### Screening of crystals that contain tin for a target density

This search looked for a crystal among 17 crystals that contain tin with a density of 11.07 g/cm³, within 0.40 g/cm³. The density was computed one candidate at a time, with r2SCAN in GPAW. The mean atomic mass of each candidate was already known and is listed in the following table.

```
candidate,structure,mean atomic mass (u)
Rb2SnBr6,Fm-3m,85.45
Pd3Sn,Fm-3m,109.49
BeSnTeC,I2_12_12_1,66.83
Ge3Sn2Pb7,P3m1,158.81
Si3Sn,Pmn2_1,50.74
Ni4CuAuSn2,Amm2,91.59
LiZnAuSn,F-43m,97.00
Sn4TeSeS2,C2/m,93.19
Rh2IrSn,I4/mmm,129.19
SiSn,Imm2,73.40
ZrWSn2Se8,C2/m,95.35
Ge2SnSe3,P4/mmm,83.48
Cu2AuSn,Pmmn,110.69
SiGe2Sn,P-4m2,73.01
SiGe4Sn3,P3m1,84.34
LiPt2Sn,Heusler,128.95
GeSnS2,P4/mmm,63.86
```

The choice was guided by earlier results for crystals that contain tin, in which a higher mean atomic mass was mostly found together with a higher density.

For the first candidate, SiGe4Sn3, the density was 5.22 g/cm³.

Since the result was below the target, I moved to a higher mean atomic mass and took Rh2IrSn (129.19 u). This gave 13.97 g/cm³.

A linear estimate from the last two results placed the target at a mean atomic mass of about 114.33 u. The nearest candidate left was Cu2AuSn (110.69 u), which gave 11.62 g/cm³.

From a straight line through the last two results, the target corresponded to a mean atomic mass of about 106.36 u. Among the candidates left, Pd3Sn was nearest at 109.49 u. Its result was 11.24 g/cm³.

This matched the target of 11.07 g/cm³, and the search was stopped.